The aim is to find the biaxial strain in the (0001) plane at which the density of BP (wurtzite) comes to 2.846 g/cm³, within 0.008 g/cm³. Calculations with GFN1-xTB in tblite 0.8.0 are used for this. Only the settings -1, 0, +1 and +2 % are available for runs.

A first run is made at 0 %. It gives 2.895 g/cm³.

The value obtained is too high. Physically, stretching a crystal usually lowers its density. The search accordingly proceeds to +1 %, with a result of 2.844 g/cm³. This agrees with the target of 2.846 g/cm³ within the tolerance. The search stops.